### Search for a target density among crystals of space group Cm

This section identifies which of 12 crystals of space group Cm has a density of 7.2 g/cm³, within 0.2 g/cm³. The density is calculated for one candidate at a time with PBE+D3(BJ) in the unnamed code.

The following table gives the known mean atomic mass of every candidate.

<table>
<tr><th>candidate</th><th>mean atomic mass (u)</th></tr>
<tr><td>WMoSe2S2</td><td>83.64</td></tr>
<tr><td>NaTi2HO5</td><td>22.19</td></tr>
<tr><td>PtW2Se2S4</td><td>94.33</td></tr>
<tr><td>Zr4Se3S5</td><td>63.51</td></tr>
<tr><td>WTeS</td><td>114.50</td></tr>
<tr><td>Nb4Te3S5</td><td>76.23</td></tr>
<tr><td>W3MoS4O4</td><td>69.98</td></tr>
<tr><td>Bi4Sb2Te9</td><td>148.52</td></tr>
<tr><td>AlB5SbN5</td><td>22.74</td></tr>
<tr><td>ZrHf2Se4S2</td><td>92.02</td></tr>
<tr><td>ScNb2InSe4S4</td><td>65.81</td></tr>
<tr><td>TaBiS4</td><td>86.36</td></tr>
</table>

In earlier work on crystals of space group Cm, crystals with a higher mean atomic mass were mostly found to have a higher density. The search uses this tendency to select candidates. The search begins with WTeS, whose density comes out as 8.9 g/cm³. The value lies above the target. The search therefore moves to WMoSe2S2, with a lower mean atomic mass of 83.64 u, and obtains 7.5 g/cm³. The last two results, taken on a straight line, point to a mean atomic mass of about 77.03 u. The closest remaining crystal, Nb4Te3S5 with 76.23 u, gives 6.0 g/cm³. The search ended without a match. The results so far and the rule that guided the search place the wanted crystal at a mean atomic mass between 76.23 u and 83.64 u, but none of the untried candidates lies in that range. The closest result was that of WMoSe2S2, at 7.5 g/cm³.